Matching a target band gap within a set of crystals of space group C2/c

The question here is which of 10 crystals of space group C2/c has a band gap of 2.541 eV to within 0.100 eV. We calculate the band gap candidate by candidate with PW91, using GPAW. Structural relaxation was carried out separately, with PBEsol, ahead of these calculations.

The mean atomic mass is already known for every candidate and is listed below.

```
candidate  mean atomic mass (u)
MgTeH2O5                     26
YTaO4                        56
MgH2SO5                      15
Ba2TeO5                      60
MgH2SeO5                     21
SbO2                         51
Al2Si2O7                     20
FeHO2                        22
Ga2Si2O7                     28
Pb2TeO5                      78
```

In earlier results for crystals of space group C2/c, candidates with a higher mean atomic mass mostly had a smaller band gap, so we let the mean atomic mass steer the search.

The search starts with Pb2TeO5, which gives 2.070 eV. Since the value is too low, the next candidate should have a lower mean atomic mass. We chose Ba2TeO5, with 60 u, and found 2.516 eV. This meets the target of 2.541 eV within the tolerance, so the search ends with this crystal.